Using PBEsol in the unnamed plane-wave code, we go through 12 crystals that contain indium one at a time, looking for an effective electron mass of 0.175 mₑ within 0.030 mₑ.

From earlier calculations we already know the band gap of each candidate:

```
candidate  structure  band gap (eV)
ScInB2O6         R-3           4.10
KInP2S7           C2           2.05
La2ScInO6       C2/m           4.20
In2Ag2S3O         Pm           0.55
La2ScInO6     P2_1/c           3.69
InPO4       I4_1/amd           3.11
AlInAsP         P3m1           0.79
YIn3C3      P6_3/mmc           0.42
Ga4InP5          R3m           1.10
ScIn3C3     P6_3/mmc           0.43
Sc2InN3       I4/mmm           0.47
ScAlIn2O6       C2/m           1.61
```

For crystals that contain indium, earlier results suggest a simple rule: a larger band gap mostly means a larger effective electron mass. We follow it here. The first candidate, La2ScInO6 (P2_1/c), comes out at 0.595 mₑ. Above the target, so we choose KInP2S7, whose band gap of 2.05 eV is smaller, and obtain 1.291 mₑ. The rule of thumb fails for KInP2S7, whose result moves away from the target. The band gap is not everything, so the search goes on. Since the result is above the target, we pick YIn3C3, with a smaller band gap of 0.42 eV. Result: 0.080 mₑ. The last two results, joined by a straight line, suggest a band gap of about 0.55 eV. Nearest among the rest is In2Ag2S3O with 0.55 eV, and it comes out at 0.167 mₑ. This crystal meets the target, and we stop after four runs.